### Selecting from crystals of space group Fmm2 by their mean nearest-neighbour distance

Which of 11 crystals of space group Fmm2 has a mean nearest-neighbour distance of 2.3399 Å, within 0.0200 Å? We calculate the mean nearest-neighbour distance for one candidate at a time with PBEsol in the unnamed code. The mean atomic mass needs no new calculation. The values for all candidates are these:

```
candidate,mean atomic mass (u)
Zn2AlAgS2O2,45.2
MnFe2NiB2,41.2
ZnCu2PbSe2S2,77.7
MnFeCo2B2,41.7
Sr3La3Ga2O10,54.4
Zn2AlAgSe2S2,61.0
Li2La2GaIn11,101.5
Ta2V2C3N,64.2
ZrHfTa2Si2,114.6
Ga2Ag2TeSe3,90.0
Ta3WSi2,130.5
```

Within crystals of space group Fmm2, earlier results show the mean atomic masses and mean nearest-neighbour distances mostly rising together, with a higher mean atomic mass usually meaning a larger mean nearest-neighbour distance. This is what guides our choice.

The first candidate is Zn2AlAgS2O2, and its mean nearest-neighbour distance comes out as 2.0387 Å. Since this falls short, the next candidate should have a higher mean atomic mass. We take ZnCu2PbSe2S2, with 77.7 u, and get 2.3508 Å. With this result inside the tolerance, the search has found its crystal after two runs.